For HfCu2P2 (P-3m1), the goal is a mean nearest-neighbour distance of 2.3629 Å within 0.0009 Å, and PBEsol calculations in SIESTA are used to find the biaxial strain in the (0001) plane that achieves it. Runs were possible at -1.5, -1, -0.5 and 0 % and at no other settings, which limits the question to these points.

Starting at -1.5 %, the calculation returns 2.3438 Å. The value so far was too low. Because stretching a crystal usually moves its atoms apart, the next run used -1 %, which gave 2.3502 Å. A linear estimate from the last two runs points to about -0.01 %, so we run at 0 %, the closest available setting, and obtain 2.3624 Å. The value is therefore acceptable, and the search concludes after three runs in total.